Which of 11 crystals of three elements has a minimum direct gap of 1.62 eV, within 0.10 eV? I calculated the minimum direct gap with AM05+U in VASP, one candidate at a time.

I start from the volumes per atom obtained in earlier calculations, which the table below gives for each candidate.

```
candidate	structure	volume per atom (Å³)
Ni2AsBr	P-4m2	17.59
Sr3CaO4	Pm-3m	16.32
Zn2CdTe3	P3m1	29.93
Sr3PbO4	Pm-3m	17.15
Mg2ZnO3	P-3m1	9.29
Li3NbS4	P-43m	28.48
ZrTiO4	Cmmm	11.68
MgZnO2	P4/mmm	9.25
Cd5Te3Se2	I-4m2	32.14
TiSi2O6	C2	15.42
Zn2CdSe3	P3m1	23.93
```

For crystals of three elements, earlier results indicate that a larger volume per atom mostly goes with a smaller value of minimum direct gap, and I chose the candidates with this in mind.

I started with Zn2CdSe3, which gives 1.03 eV. The result lies below the target, so the next candidate was Ni2AsBr, with a smaller volume per atom of 17.59 Å³. Its result is 0.25 eV. The result for Ni2AsBr moved away from the target, against the rule of thumb, so the volume per atom is not all that counts. I continue the search. Since the result is too low, the next candidate has a smaller volume per atom. I chose Mg2ZnO3 (9.29 Å³), which gives 3.73 eV. A straight line through the last two results puts the target at a volume per atom of about 14.32 Å³. Of the remaining candidates, TiSi2O6 comes nearest, at 15.42 Å³. It gives 4.40 eV. Against the rule of thumb, TiSi2O6 took the result further from the target. The volume per atom alone does not decide the outcome, and the search goes on. Since the result is too high, the next candidate has a larger volume per atom. I chose Sr3PbO4 (17.15 Å³), which gives 1.57 eV. This crystal is the one I was looking for.